Calculations with r2SCAN in VASP 6.6.1 are carried out on 10 films with (110) faces that contain nitrogen, one at a time, to find one with a density of states near the Fermi level of 0.64 states/eV per atom, within 0.01 states/eV per atom.

For all candidates, the mean nearest-neighbour distance has already been calculated. The values are collected below.

\begin{tabular}{lrrr}
\hline
candidate & crystal structure & film & mean nearest-neighbour distance (Å) \\
\hline
SrCaN(110) & P2/m & 9.5 Å & 2.412 \\
TaNb2CN2(110) & I4mm & 4.4 Å & 2.141 \\
TiMoN(110) & I4\_1md & 4.4 Å & 1.960 \\
Zr2AsN(110) & P4/mmm & 10.1 Å & 2.299 \\
ZrTi2CN2(110) & I4/mmm & 6.6 Å & 2.097 \\
Nb2Cr2CN(110) & P4mm & 6.4 Å & 2.036 \\
TiVCN(110) & P4/mmm & 6.2 Å & 2.031 \\
HfTiCN(110) & P4/mmm & 6.6 Å & 2.162 \\
ZrTiNbN3(110) & I4mm & 8.8 Å & 2.122 \\
HfTiN2(110) & P4/mmm & 4.4 Å & 2.122 \\
\hline
\end{tabular}

Earlier results for films with (110) faces that contain nitrogen show that those with a larger mean nearest-neighbour distance mostly have a lower density of states near the Fermi level. This relation is used to guide the choice of candidates.

Starting with TaNb2CN2(110), the result obtained is 0.47 states/eV per atom.

This is too low, so a crystal with a smaller mean nearest-neighbour distance is chosen next: TiVCN(110), with a mean nearest-neighbour distance of 2.031 Å. It gives 0.64 states/eV per atom.

This crystal meets the criterion, and no further candidates need to be examined.